**Selecting one of the crystals that contain indium by its volume per atom**

The question here is which of 10 crystals that contain indium has a volume per atom of 30.2 Å³, to within 0.7 Å³. I calculated the volume per atom of the candidates one after another with MACE-MPA-0+D3(BJ), using MACE 0.3.16.

The table below gives the known mean atomic mass of every candidate.

```
candidate	mean atomic mass (u)
AlIn3Bi4 (P3m1)	150.92
AlGaInP3 (C222)	50.74
InSb2Se4Br (C2/m)	94.27
YSc2Al2InN6 (C2)	35.97
Al2In2As3P (Pmm2)	67.42
AlInP2 (F-43m)	50.94
GaInSe2 (P3m1)	85.62
GaIn3Te2SeS (Cm)	97.55
AlIn3Sb2As2 (C2)	95.60
LaGaIn2O6 (R3)	53.43
```

I chose candidates using a trend seen in earlier results for crystals that contain indium: those with a higher mean atomic mass mostly also have a larger volume per atom.

I started the search with Al2In2As3P, whose volume per atom came out as 24.7 Å³.

The value falls short of the target. I therefore chose a candidate with a higher mean atomic mass, namely InSb2Se4Br (94.27 u), and obtained 27.5 Å³.

With the result too low, I selected GaIn3Te2SeS, which has a higher mean atomic mass of 97.55 u. It yielded 30.5 Å³.

This crystal is therefore the one I was looking for.